Goal: find a crystal among 10 crystals that contain iron with a volume per atom of 7.699 Å³ ± 0.400 Å³. Each candidate gets its own MACE-MPA-0 run in MACE 0.3.16.

Each candidate's mean atomic mass is already available. The list:

\begin{tabular}{lr}
\hline
candidate & mean atomic mass (u) \\
\hline
LaTi2FeO6 (I-42m) & 38.65 \\
FeAu7 (Fm-3m) & 179.33 \\
ScInFeS4 (Imma) & 49.12 \\
MnIn4FeO8 (F-43m) & 49.86 \\
FeAgAs (P4/nmm) & 79.55 \\
Fe3CoNi2B6 (Amm2) & 34.06 \\
LaFeSi (P4/nmm) & 74.28 \\
Ta4Fe4Bi3Sb (P-43m) & 141.32 \\
Ti2MnFe9N3 (P-3m1) & 46.35 \\
TiFe2 (P6\_3/mmc) & 53.19 \\
\hline
\end{tabular}

Past results on crystals that contain iron point one way. A higher mean atomic mass usually comes with a larger volume per atom, and that helps decide what to try.

The first run is for LaFeSi: 19.536 Å³. Too high. Going to a lower mean atomic mass, I picked Fe3CoNi2B6 (34.06 u), which gives 7.816 Å³. That matches the target of 7.699 Å³, and the search is done after two runs.